Let us find the biaxial strain in the (0001) plane at which ScZnAlO4 (R3m) reaches an in-plane stress of 2.14 GPa, to within 0.50 GPa. We try settings one at a time, calculating each with VASP 6.6.1 at the LDA level. Keep in mind that results can be obtained for -1.5, -0.75, +0.75 and +1.5 % only, so those are the settings we can check.

Run one is at -0.75 % and yields -2.60 GPa.

The value so far is too low. Since more stretching needs more tensile stress, the next setting should be +0.75 %. It gives 2.42 GPa.

This meets the target of 2.14 GPa within the tolerance, which took two runs in all.

Interpolated between the calculated points, the exact value of 2.14 GPa falls near +0.666 %.